Target: an electron affinity of 4.8 eV, within 0.1 eV. Candidates: 15 films that contain germanium. Method: PBEsol in GPAW 26.7.0, one calculation at a time. Below is the mean nearest-neighbour distance for each candidate, taken from earlier calculations.

```
candidate          crystal structure                              film  mean nearest-neighbour distance (Å)
Si2Ge2SnC(100)                  Imm2                             3.6 Å                               2.1348
Ge2TeS(11-20)                    R3m                             8.0 Å                               2.5358
Al4GeO8(001)                    C2/m                             7.6 Å                               1.7930
MgGeAsP(11-20)                   R3m                             8.0 Å                               2.3870
Si3Ge3SnC(010)                    Cm                             7.7 Å                               2.1601
Si3GeF(010)                        –  13 Å, H-capped, F at the surface                               2.0890
Ge3SnTe4(010)                     Cm                             6.3 Å                               2.7113
GeO2(100)                     rutile                            11.1 Å                               1.8682
GeSe2(110)                     I-42d                             6.1 Å                               2.3129
GeS(11-20)                       R3m                            22.6 Å                               2.4716
Ge3Sn2Te3S2(010)                  Cm                             8.3 Å                               2.6655
Ge2SnTe2Se(010)                   Cm                             6.3 Å                               2.6754
GePbSeS(100)                  Pmn2_1                             4.0 Å                               2.6399
SiGeO4(100)                   Pmn2_1                             8.3 Å                               1.7619
AuGe2SbTe5(11-20)               P3m1                             4.2 Å                               2.6904
```

Earlier data on films that contain germanium help here. Those with a larger mean nearest-neighbour distance tend to have a smaller electron affinity. So the mean nearest-neighbour distance points to the next candidate.

1. Start with Ge2TeS(11-20). Result: 4.1 eV.
2. Too low. Next comes a crystal with a smaller mean nearest-neighbour distance, Si3Ge3SnC(010) (2.1601 Å). Result: 4.7 eV.

That is close enough to 4.8 eV. This crystal is the answer.